## A crystal with the wanted mean nearest-neighbour distance among crystals that contain boron

Question: which of 11 crystals that contain boron reaches a mean nearest-neighbour distance of 1.72 Å, to within 0.02 Å? Candidates are run one after another with PBE+D3(BJ) in VASP 6.6.1. We already have the mean atomic mass for all candidates, as shown here:

| candidate | structure | mean atomic mass (u) |
|---|---|---|
| B4AsPN2 | Imm2 | 22.14 |
| Ga2B4AsN5 | P3m1 | 27.30 |
| CdB2I8 | P-3m1 | 104.48 |
| InB7PN7 | Imm2 | 19.97 |
| AlGaB2As2N2 | Pmm2 | 37.02 |
| In2B3PN4 | R3m | 34.91 |
| AlGa2B3P6 | P3m1 | 32.06 |
| B2AsN | Cmm2 | 27.64 |
| B5SbN6 | P-6m2 | 21.65 |
| In2B4As3P3 | Amm2 | 49.21 |
| GaB5PN5 | Cm | 18.73 |

The choice is guided by earlier results for crystals that contain boron, where the mean nearest-neighbour distance is mostly larger when the mean atomic mass is higher.

A first calculation for GaB5PN5 gives a mean nearest-neighbour distance of 1.52 Å.

The result is below the target, so the next candidate should have a higher mean atomic mass. In2B3PN4, with 34.91 u, comes out at 1.77 Å.

The last two results, joined by a straight line, point to a mean atomic mass near 31.67 u. Of the remaining crystals, AlGa2B3P6 fits best (32.06 u). Its result is 2.19 Å.

With AlGa2B3P6, the result moved away from the target instead of toward it. The mean atomic mass isn't all that counts, so we go on with the search. Since that is too high, we pick InB7PN7, whose mean atomic mass is lower at 19.97 u. Its result is 1.58 Å.

From the last two results, a straight line suggests a mean atomic mass of roughly 22.74 u. We try B4AsPN2 (22.14 u), the nearest remaining, and get 1.71 Å.

This crystal is the one we were after, and the search ends.